The share of Mg replaced by Zn at which the mean nearest-neighbour distance of MgO (rock salt) reaches 2.1282 Å, within 0.0020 Å, is sought here by calculations with MACE-MPA-0 in MACE. The settings considered here are restricted to 0, 25, 50, 75 and 100 %.

The first run, at 75 %, yields 2.1601 Å.

This value is too high, and a single run does not show in which direction to proceed, so a second run is made at 100 %. It gives 2.1672 Å.

As the last step led away from the target, the setting is moved the other way, to 50 %, resulting in 2.1495 Å.

Since the target was approached but not reached, the setting is moved further, to 25 %, resulting in 2.1391 Å.

The change was in the correct direction but insufficient. A run further on, at 0 %, yields 2.1282 Å.

The target is thus reached within the tolerance, and the search was completed after five runs.

The following table gathers every run reported here, in order of execution.

| share replaced (%) | mean nearest-neighbour distance (Å) |
|---|---|
| 75 | 2.1601 |
| 100 | 2.1672 |
| 50 | 2.1495 |
| 25 | 2.1391 |
| 0 | 2.1282 |